# Screening crystals that contain sulfur for a wanted maximum zone-centre phonon frequency without LO shift

Which of 11 crystals that contain sulfur has a maximum zone-centre phonon frequency without LO shift of 715.7 cm⁻¹, within 10.0 cm⁻¹? To answer this, candidates are calculated one after another with PBEsol in the unnamed plane-wave code.

Values of bulk modulus from earlier calculations are collected for all candidates in the following table.

```
candidate   structure  bulk modulus (GPa)
SrCuSO           Cmcm                  63
TaNbS8           P422                  74
AlAgHg2S4       I-42m                  66
VWCS              R3m                 215
Mg5Te4S         I-4m2                  39
Hg3SeS2          Imm2                  57
Zn3BeSeS3         R3m                  79
NaY2CuS4         Cmcm                  57
Sn8Te4SeS3       R-3m                  53
AlAgSiS4          I-4                  43
Cd5Te2Se2S        R3m                  48
```

Earlier results for crystals that contain sulfur show that those with a higher bulk modulus mostly have a higher maximum zone-centre phonon frequency without LO shift. This was used to guide the choice of the next candidate. Zn3BeSeS3 is calculated first, with a result of 494.1 cm⁻¹. Because this is too low, we move to a higher bulk modulus and calculate VWCS, whose bulk modulus is 215 GPa. This gives 713.5 cm⁻¹. The search stopped here, since this crystal gives the required value within the tolerance.